A crystal with an effective hole mass of 0.22 mₑ (tolerance 0.01 mₑ) is sought among 8 crystals that contain phosphorus. Each candidate is calculated in turn, using LDA in CP2K. For reference, the minimum direct gap of each candidate, known from previous calculations, is tabulated here.

| candidate | structure | minimum direct gap (eV) |
|---|---|---|
| B4SbAsP2 | Pmm2 | 0.858 |
| Ga3AsP2 | Imm2 | 1.257 |
| Ga7AsP6 | R3m | 1.244 |
| Al8As3P5 | Pm | 1.647 |
| Zn2GaPN4 | I-4 | 3.192 |
| Al6AsP5 | C222 | 1.432 |
| Al2GaIn2P5 | Imm2 | 1.394 |
| B3SbAsP | P3m1 | 1.712 |

For crystals that contain phosphorus, a larger minimum direct gap has mostly been found together with a larger effective hole mass in earlier results. The next candidate was selected on this basis. Al6AsP5 is calculated first: 0.32 mₑ. Above target, hence a candidate with a smaller minimum direct gap: Ga7AsP6 (minimum direct gap 1.244 eV) gives 0.22 mₑ. With this result the search ends, since this crystal is the one being looked for.